For MgO (rock salt), we look for the thickness of a film with (110) faces that brings the mean nearest-neighbour distance to 2.033 Å, within 0.003 Å. Each run uses rigid-ion Morse in LAMMPS. The settings we can actually compute are 6, 8.9, 11.9 and 14.9 Å, and that is the full list.

At 8.9 Å, our first calculation gives 2.062 Å. That lands above the target. To see which way to go, we run a second time at 14.9 Å and get 2.085 Å.

We move away from the target with that step. So we turn around and try 6 Å, which gives 2.034 Å. Close enough: the result sits within the tolerance, so the search ends here.